At what biaxial strain in the (001) plane does the mean nearest-neighbour distance of CuO (P4_2/mmc) come to 1.966 Å, within 0.001 Å? This is settled by calculations with PBE in GPAW. No settings other than -2.25, -1.5, -0.75 and 0 % were accessible to the calculations.

The search starts at -2.25 %, which gives 1.956 Å.

The result is too low, and because stretching a crystal usually moves its atoms apart, the search moves to -0.75 %, where the value is 1.962 Å.

A straight line through the last two runs reaches the target at about +0.25 %. The nearest available setting, 0 %, gives 1.966 Å.

With this value inside the tolerance, no further runs are needed.